At which biaxial strain in the (0001) plane does the volume per atom of ZnSnS2 (R3m) come to 24.254 Å³, within 0.080 Å³? The question was answered with rev-vdW-DF2 calculations carried out in VASP. Runs are available at -2.4, -1.2, 0, +1.2 and +2.4 % and at no other settings, which means the setting in question can only be one of these.

The initial run is made at 0 % and gives 24.706 Å³.

It is known that stretching a crystal usually gives it more volume. With the current value too high, this pointed the search toward −1.2 %, and the run there gave 24.297 Å³. This lies within the tolerance, so the search ends here after two runs.